Selecting from crystals that contain tin a crystal with a required band gap

The target is a band gap of 0.7 eV, within 0.1 eV, among 11 crystals that contain tin. Calculations with HSE06 in VASP were done for one candidate at a time. Prior to the calculations reported here, each structure was relaxed with r2SCAN+rVV10.

The table below gives the mean atomic mass of every candidate, which was known beforehand.

\begin{tabular}{lrr}
\hline
candidate & structure & mean atomic mass (u) \\
\hline
Ge4Sn4SeS7 & P1 & 66.80 \\
SnPbTeSe & Pm & 133.12 \\
Ge4SnTe4Se & R3m & 99.86 \\
SnS2 & CdI2 type & 60.94 \\
SnBiSbTe4 & R-3m & 137.12 \\
SnTe & Pnma & 123.16 \\
ZrSn2Se3S3 & Cm & 73.53 \\
SnPbO2 & Pbcm & 89.48 \\
ZnSn3O4 & Amm2 & 60.69 \\
GeSnO2 & P4mm & 55.83 \\
SnPb2O4 & P1 & 85.30 \\
\hline
\end{tabular}

Earlier results for crystals that contain tin show that those with a higher mean atomic mass mostly have a smaller band gap, and this was used to guide the choice of candidates.

The search started with SnPb2O4, giving a band gap of 2.9 eV. As this is too high, a crystal with a higher mean atomic mass was needed, and SnBiSbTe4, at 137.12 u, gives 0.6 eV. This is close enough to 0.7 eV to meet the tolerance, so this crystal is the one that was wanted.